Which of 8 crystals that contain titanium has a formation energy of -0.68 eV/atom, within 0.03 eV/atom? We calculate the formation energy for one candidate at a time with PBE+D3(BJ) in GPAW 26.7.0. From earlier calculations, the candidates have these mean nearest-neighbour distances:

| candidate | structure | mean nearest-neighbour distance (Å) |
|---|---|---|
| ZrTiS4 | P-3m1 | 2.49 |
| TiSnSe4 | P2/m | 2.59 |
| TiMoTe2S2 | P3m1 | 2.52 |
| TiNbI8 | C2 | 2.69 |
| Ti2SeS3 | Cm | 2.43 |
| TiSnSe4 | P3m1 | 2.63 |
| HfTiBr8 | P2 | 2.48 |
| TiSnSe3S | P3m1 | 2.59 |

Earlier results on crystals that contain titanium show mean nearest-neighbour distance and formation energy rising together in most cases. So a larger mean nearest-neighbour distance points to a higher formation energy.

1. First comes TiSnSe3S, with a result of -0.76 eV/atom.
2. The result falls short of the target, so a larger mean nearest-neighbour distance is needed. TiSnSe4 (P3m1) has 2.63 Å and gives -0.70 eV/atom.

The target was -0.68 eV/atom, and this crystal meets it. We stop after two runs.